Problem: which of 10 crystals that contain silver has a mean nearest-neighbour distance of 2.715 Å, within 0.030 Å? The mean nearest-neighbour distance is calculated with PBE in SIESTA, one candidate at a time. Known in advance for every candidate: the mean atomic mass.

| candidate | structure | mean atomic mass (u) |
|---|---|---|
| TaAgO3 | cubic perovskite | 67.4 |
| BaLaAg10 | Pmmm | 112.9 |
| In3Ag5O4 | C2/m | 79.0 |
| CuAgBr2 | R3m | 82.8 |
| Ni2Cu3Ag | Amm2 | 69.3 |
| CoAgGe2 | Pmn2_1 | 78.0 |
| NiAgAsBr | R3m | 80.3 |
| ScAgC2 | P4/nmm | 44.2 |
| TlCdAg2 | Pmm2 | 133.1 |
| Zn3Ag5 | Pm | 91.9 |

In earlier results for crystals that contain silver, the mean atomic mass and the mean nearest-neighbour distance mostly rise together: a higher mean atomic mass, a larger mean nearest-neighbour distance. This trend guides the search among the candidates.

TaAgO3 is calculated first and gives 2.163 Å. Since the value is below the target, we move to a higher mean atomic mass and take BaLaAg10, whose mean atomic mass is 112.9 u. The result is 2.895 Å. From the last two results, a straight line places the target near a mean atomic mass of 101.7 u. Nearest among those left: Zn3Ag5 (91.9 u). Result: 2.768 Å. The linear estimate from the last two results is a mean atomic mass of about 83.1 u. The closest remaining candidate is CuAgBr2, at 82.8 u, which gives 2.520 Å. After four runs, the search stops here. The rule and the results so far place the mean atomic mass of the wanted crystal between 82.8 u and 91.9 u. No untried candidate has a mean atomic mass in that range. The closest value came from Zn3Ag5, with 2.768 Å.